At which pressure does the maximum zone-centre phonon frequency without LO shift of SiGeO4 (Cmmm) come to 900.37 cm⁻¹, within 1.00 cm⁻¹? We answer this with PBEsol calculations in VASP. We can only run the calculation at 0, 1.5, 3 and 6 GPa.

Our first run is at 0 GPa and gives 871.50 cm⁻¹. A first run at the outermost setting gave a value that was too low. The only way to go from there is toward the other end, so we tried 3 GPa next and got 885.99 cm⁻¹. The linear estimate from the last two runs is about 6.0 GPa. The nearest setting we can use is 6 GPa, and it gives 900.06 cm⁻¹. That falls within the tolerance, which finishes the search after three runs.